For SiGeSn2 (P-4m2), the strain along [110] under uniaxial stress giving a uniaxial stress of -0.53 GPa within 0.06 GPa is sought by calculation (PBEsol, GPAW). Runs can be set up at -1, -0.5, +0.5 and +1 %. Intermediate settings are not possible.

Starting at +1 %, the result is 0.67 GPa. With the value too high, -0.5 % is taken next, since more stretching needs more tensile stress. Obtained: -0.24 GPa. A straight line through the last two runs reaches the target at about -0.98 %. Nearest available setting -1 %: -0.54 GPa. That meets the target -0.53 GPa within tolerance. Search stopped after three runs.